## Volume per atom of CsSrCl3 (P1) as a function of share of Cl replaced by I

The question here is at which share of Cl replaced by I the volume per atom of CsSrCl3 (P1) reaches 37.177 Å³, within 0.900 Å³. We answer it with calculations using PBE in VASP. Results can be looked up for the settings 0, 33.3, 66.7 and 100 %, but not for any intermediate setting.

Starting at 66.7 %, we obtain 48.525 Å³.

The result is above the target. A single run does not tell us the direction, so a second one follows at 100 %, giving 54.949 Å³.

Drawing a straight line through the last two results, we expect the target at about 8 %. The run at 0 %, the nearest setting we can use, gives 37.520 Å³.

This meets the target within the tolerance. In total the search took three runs.